### Search over pressure for a target lattice parameter a of ScTaO4 (Cmc2_1)

The target was a lattice parameter a of 3.6980 Å for ScTaO4 (Cmc2_1), with a tolerance of 0.0030 Å, and the setting to find was the pressure. All runs used MACE-MPA-0 in MACE. I was limited to runs at 0, 5, 10 and 15 GPa, so no intermediate settings were tried.

Starting at 0 GPa, I got 3.7504 Å. With the result too high, I used the fact that pressure usually shortens the lattice parameters to pick the side of the next step. 10 GPa gave 3.7093 Å. A linear estimate from the previous two points gave about 12.7 GPa. I ran the nearest available setting, 15 GPa, which gave 3.6963 Å. That was within the tolerance of the target, so the search stopped there.